### Volume per atom of Ni4B3 (C2/c) as a function of biaxial strain in the (001) plane

This section determines the biaxial strain in the (001) plane at which the volume per atom of Ni4B3 (C2/c) reaches 7.92 Å³, within 0.02 Å³. The question is answered by calculations with LDA in VASP. For this purpose, computations are limited to the values -2, -1, 0, +1 and +2 %.

The starting point is +1 %, which gives 8.16 Å³.

It is known that stretching a crystal usually gives it more volume. As the value at this stage is too high, the search proceeds to -1 %, which gives 7.99 Å³.

A straight line through the last two runs reaches the target at about -1.8 %. The nearest available setting is -2 %, which gives 7.91 Å³.

The value falls within the accepted tolerance, which brings the search to an end after three runs.